Search among 14 crystals of four elements for a minimum direct gap of 2.4 eV, within 0.1 eV. Each minimum direct gap is calculated separately, with LDA in GPAW 26.7.0.

Below is the volume per atom for each candidate, taken from earlier calculations.

```
candidate	structure	volume per atom (Å³)
HfTiPb2O6	Fm-3m	12.622
Ga4SbAs2P	P-42m	22.987
Ba2HfTiO6	Amm2	13.338
Zn2AlAgSe4	I-42m	22.413
Ba2TiSnO6	Pmm2	13.005
ZnGaPS	R3m	19.356
Al2GaAsP2	P3m1	20.820
ScTaSi2O8	I-4m2	10.131
Al3CuAs2Te2	P-4m2	24.148
Na2Bi2Se3S	Imm2	24.240
Ba2TaBiO6	R-3	15.156
Sr2CaTi3O9	Cmmm	11.364
Mg8Te2Se3S3	P3m1	25.447
BeCdSeS	R3m	19.984
```

Earlier data on crystals of four elements help here. Those with a larger volume per atom tend to have a smaller minimum direct gap. So the volume per atom points to the next candidate.

Start with ZnGaPS. Result: 1.7 eV.

The value falls short. The choice moves to a smaller volume per atom: Ba2TaBiO6, at 15.156 Å³. It gives 2.4 eV.

The tolerance is met, so this is the crystal we wanted.